## Effect of biaxial strain in the (010) plane on the mean nearest-neighbour distance of Mg3Zn5O8 (Imm2)

This section determines, by rigid-ion Morse calculations in LAMMPS 22 Jul 2025, the biaxial strain in the (010) plane for which the mean nearest-neighbour distance of Mg3Zn5O8 (Imm2) is 1.958 Å, within 0.001 Å. Runs are restricted to the settings -0.75, 0, +0.75 and +1.5 %.

The first run, at 0 %, gives 1.952 Å. At this stage the result was too low. It is known that stretching a crystal usually moves its atoms apart. Accordingly, the search moved to +1.5 %, where the calculated value was 1.964 Å.

Drawing a straight line through the two latest results gives about +0.75 % for the target. The run is made at +0.75 %, the nearest available setting, and yields 1.958 Å. As this is within the tolerance of the target value, no further runs were made. The search required three runs.

The runs described above are listed in the following table in the order in which they were carried out.

```json
[
  {"strain (%)": 0, "mean nearest-neighbour distance (Å)": 1.952},
  {"strain (%)": 1.5, "mean nearest-neighbour distance (Å)": 1.964},
  {"strain (%)": 0.75, "mean nearest-neighbour distance (Å)": 1.958}
]
```